The question is which of 10 crystals of space group I4/mmm that contain aluminium has an elastic constant C33 of 158.42 GPa, within 4.00 GPa. The elastic constant C33 is calculated with PET-OMat-S in UPET, one candidate after the other. The table lists the formation energy of each candidate from earlier calculations.

<table>
<tr><th>candidate</th><th>formation energy (eV/atom)</th></tr>
<tr><td>Zn2AlCo3</td><td>-0.1839</td></tr>
<tr><td>ZrAl8</td><td>-0.1199</td></tr>
<tr><td>TiAl2Co2</td><td>-0.3336</td></tr>
<tr><td>Al4Co2CuRu</td><td>-0.5394</td></tr>
<tr><td>Ti2AlAg</td><td>-0.1702</td></tr>
<tr><td>Al2CoCu</td><td>-0.3884</td></tr>
<tr><td>YAl8Co4</td><td>-0.5204</td></tr>
<tr><td>ThAl8Pd4</td><td>-0.6916</td></tr>
<tr><td>ThAl8Ni4</td><td>-0.5574</td></tr>
<tr><td>AlCo3Pb2</td><td>0.3157</td></tr>
</table>

The search relies on a rule for crystals of space group I4/mmm that contain aluminium. From earlier results, those with a higher formation energy mostly show a lower elastic constant C33.

Candidate 1 is ThAl8Ni4, with a result of 237.41 GPa.

Above the target, so we move to a higher formation energy. ZrAl8 has -0.1199 eV/atom and gives 156.94 GPa.

This crystal is the match. The search took two runs.